We look for the share of Ga replaced by Al that brings the density of MgGa4CdO8 (F-43m) to 5.9 g/cm³, within 0.1 g/cm³, calculating each setting with PBEsol in ABINIT. We can only run the calculations at 0, 25, 50, 75 and 100 %.

The search opens with a run at 75 %, which gives 4.8 g/cm³. That is too low. One run does not show which way to go, so a second run follows at 50 %. It gives 5.2 g/cm³.

A linear estimate based on the last two runs gives 6 %. Next is 0 %, the closest available setting, with a result of 5.9 g/cm³. The value lies within the tolerance of the target, so no further runs are needed.